This section describes a search among 12 crystals that contain cadmium for one whose Young's modulus equals 163.9 GPa, within 5.0 GPa. Each candidate is calculated individually with r2SCAN in VASP.

The mean nearest-neighbour distance of each candidate is known from earlier calculations and is listed below.

```
candidate	structure	mean nearest-neighbour distance (Å)
CdCo2Si	P4/mmm	2.4343
Cd4Te3S	Pmm2	2.6990
CdSnAsP	Cc	2.5616
Cd2SiGeP4	I-4	2.3422
CsKY2Cd2N4	I-42m	2.4581
Cd2HgTeS2	P3m1	2.6008
CdPd	WC type	2.8135
AlCdAsSe	R3m	2.4816
CdHg2Se3	Cmc2_1	2.6660
CaCd2P2	P-3m1	2.6964
MgCd3Se2S2	R3m	2.5629
CdCoO2	P4/mmm	2.2324
```

Earlier results for crystals that contain cadmium show that those with a larger mean nearest-neighbour distance mostly have a lower Young's modulus. This relation is used to guide the choice of candidates. The search begins with AlCdAsSe. Its Young's modulus is calculated to be 74.1 GPa. Being below the target, this result points to a crystal with a smaller mean nearest-neighbour distance. Cd2SiGeP4, whose mean nearest-neighbour distance is 2.3422 Å, gives 104.9 GPa. Since the result falls short of the target, the next candidate should have a smaller mean nearest-neighbour distance. CdCoO2, at 2.2324 Å, is selected and yields 163.5 GPa. The value agrees with the target of 163.9 GPa within the tolerance, so this crystal is the one being looked for.